### A crystal with a chosen band gap among crystals of space group R3m

Which of 9 crystals of space group R3m has a band gap of 0.73 eV, within 0.10 eV? We calculate the band gap for one candidate at a time, using rSCAN in GPAW 26.7.0.

Below is the volume per atom of each candidate. These numbers are from earlier calculations.

| candidate | volume per atom (Å³) |
|---|---|
| ZnHgTeSe | 28.9 |
| CdHgTeSe | 32.2 |
| KNbSe3 | 27.6 |
| NaAgIBr | 28.3 |
| GaSbAs2 | 29.9 |
| In2AsP | 26.9 |
| KNbO3 | 12.9 |
| GaAlN2 | 11.1 |
| KNbS3 | 23.8 |

I used a trend from earlier results for crystals of space group R3m. In these, a larger volume per atom mostly comes with a smaller band gap.

Our first candidate is ZnHgTeSe, with a calculated band gap of 0.00 eV.

The result is below the target. The next candidate should have a smaller volume per atom. We choose KNbS3, at 23.8 Å³. It gives 0.73 eV.

That matches the target of 0.73 eV within the tolerance. The search ends with this crystal.